Calculations with SCAN in VASP 6.6.1 are used to find at which share of Sc replaced by Hf the volume per atom of Sc6FeSb2 (P-62m) comes to 20.269 Å³, within 0.040 Å³. Runs could be performed at 0, 16.7, 66.7, 83.3 and 100 % and at no other settings.

At 0 %, the first run yields 21.666 Å³. With the first run placed at the extreme end of the range and its result too high, the search could only move in one direction. 16.7 % was therefore tried next, giving 21.265 Å³.

By a linear estimate from the last two runs, the target lies at about 58 %. At 66.7 %, the nearest setting available, the value is 20.376 Å³. The last step went the right way but not far enough, so the next run is at 83.3 %, further on. It gives 20.270 Å³. The result falls within the tolerance, which concluded the search.

Listed below, in order of execution, are all the runs discussed so far.

| share replaced (%) | volume per atom (Å³) |
|---|---|
| 0 | 21.666 |
| 16.7 | 21.265 |
| 66.7 | 20.376 |
| 83.3 | 20.270 |